We searched for the biaxial strain in its plane that brings the minimum direct gap of PbO (single layer) to 2.595 eV within 0.020 eV, calculating each setting with PBE in VASP 6.6.1. The available runs are restricted to -2, -1, 0, +1 and +2 %, and intermediate settings were not computed.

The search began at 0 %, where the value is 2.496 eV. As the result is too low and the direction is not yet known, a second run at +1 % followed, giving 2.370 eV.

By a linear estimate from the last two results the target lies near -0.8 %, so the next run was at -1 %, the closest available, giving 2.592 eV. That is close enough to the target, 2.595 eV, and the search stops here after three runs.